## Determination of the biaxial strain in the (001) plane at which CsCaF3 (cubic perovskite) attains a prescribed volume per atom

The task is to find the biaxial strain in the (001) plane at which the volume per atom of CsCaF3 (cubic perovskite) reaches 17.1 Å³, within 0.1 Å³. This is answered by calculations with LDA in CP2K. A run may be performed at each of the settings -2, -1, 0, +1 and +2 %, but at no other setting.

At 0 %, the first calculation yields 17.4 Å³. It is known that stretching a crystal usually gives it more volume. As the value so far is too high, the next setting lies on the side this indicates, and the run at -1 % gives 17.1 Å³. This is within the tolerance, and the search ends here.